Screening of crystals that contain oxygen by elastic constant C44

The task is to find a crystal with an elastic constant C44 of 12.90 GPa, within 2.00 GPa, among 13 crystals that contain oxygen. Calculations run one by one with MACE-MPA-0 in MACE 0.3.16.

The following table gives the formation energy of each candidate. All values come from earlier calculations.

| candidate | formation energy (eV/atom) |
|---|---|
| Mg2ZrSnO6 (P4/mmm) | -2.097 |
| LaMgPO (R-3m) | -2.111 |
| LuGaO3 (R3) | -2.781 |
| LaYTi2O6 (Fm-3m) | -3.235 |
| LiAgSb2O6 (R32) | -1.401 |
| Ca4SbPO (I4mm) | -1.692 |
| ScTaGe2O8 (I-4) | -2.524 |
| Cs3CuO (P6_3/mmc) | -0.479 |
| CaAl2PbO6 (P4/mmm) | -2.362 |
| LaSmCuO4 (I4mm) | -2.782 |
| Sr3SO2 (P-3m1) | -2.518 |
| ScAgO3 (cubic perovskite) | -0.864 |
| MgCuO2 (P3m1) | -1.664 |

Guide for this search: among crystals that contain oxygen, those with a higher formation energy mostly have a lower elastic constant C44. This comes from earlier results.

LuGaO3 is calculated first. It gives 40.48 GPa. The value is too high, so the search moves to a higher formation energy. Ca4SbPO has -1.692 eV/atom, and its result is 32.47 GPa. The result is above the target. Cs3CuO has a higher formation energy (-0.479 eV/atom) and is tried next. It gives 4.80 GPa. A straight line through the last two results puts the target at a formation energy of about -0.834 eV/atom. ScAgO3 comes nearest among those left, at -0.864 eV/atom. It gives 12.59 GPa. This is the crystal that was looked for. The search ends here.